The aim is to find the biaxial strain in the (0001) plane at which TaCu (R-3m) has a density of 13.21 g/cm³, to within 0.02 g/cm³. Calculations were performed with PBEsol using VASP 6.6.1. The search is restricted to the computed settings, namely 0, +0.75, +1.5 and +2.25 %.

The first run, at 0 %, gives 13.48 g/cm³. As stretching a crystal usually lowers its density, and the value obtained so far was too high, the search continued with +1.5 %. The result was 13.21 g/cm³. The target is reached at +1.5 %, where the result is 13.21 g/cm³, after two runs.